# Finding the pressure that gives LiBS2 (R3m) a desired band gap

For LiBS2 (R3m), the pressure is sought at which its band gap comes to 0.88 eV, within 0.01 eV, by means of PBE calculations performed with GPAW. Calculations are available only at 0, 2, 4, 6 and 8 GPa, so the answer can be given only in terms of these settings.

At 6 GPa, the initial run produces 0.81 eV.

The result falls short of the target, and because one run gives no indication of direction, a second run at 4 GPa is needed. It returns 0.88 eV. No further calculation is required, as this result already lies within the tolerance.